# Searching crystals that contain aluminium for a given maximum zone-centre phonon frequency without LO shift

Which of 8 crystals that contain aluminium has a maximum zone-centre phonon frequency without LO shift of 336.9 cm⁻¹, within 7.0 cm⁻¹? To answer this, the candidates are calculated one at a time with PBEsol in GPAW. The table below lists the mean nearest-neighbour distance of each candidate. These values come from earlier calculations.

| candidate | mean nearest-neighbour distance (Å) |
|---|---|
| AlGeP (P3m1) | 2.3812 |
| AlTlBi2 (P4/mmm) | 3.3386 |
| LaAlSe3 (I-4m2) | 2.6325 |
| Al2In2BiP3 (Pm) | 2.4859 |
| LiAl2Pd (Heusler) | 2.6247 |
| Al2PN (R3m) | 2.0320 |
| NbAlOs2 (Heusler) | 2.6693 |
| TaAlCuPt (F-43m) | 2.6822 |

Earlier results for crystals that contain aluminium show that those with a larger mean nearest-neighbour distance mostly have a lower maximum zone-centre phonon frequency without LO shift. This guides the choice.

The search starts with LiAl2Pd. It gives 436.5 cm⁻¹.

Since this is too high, TaAlCuPt is chosen next. Its mean nearest-neighbour distance, 2.6822 Å, is larger. It gives 257.2 cm⁻¹.

This falls short of the target. The next crystal, LaAlSe3, has a smaller mean nearest-neighbour distance of 2.6325 Å. Its result is 359.5 cm⁻¹.

This lies above the target. A crystal with a larger mean nearest-neighbour distance is tried next: NbAlOs2, at 2.6693 Å. The result is 314.4 cm⁻¹.

The search ended without a match. From the results so far and the search rule, the wanted crystal should have a mean nearest-neighbour distance between 2.6325 Å and 2.6693 Å. None of the untried candidates lies in that range. The closest result was that of NbAlOs2, with 314.4 cm⁻¹.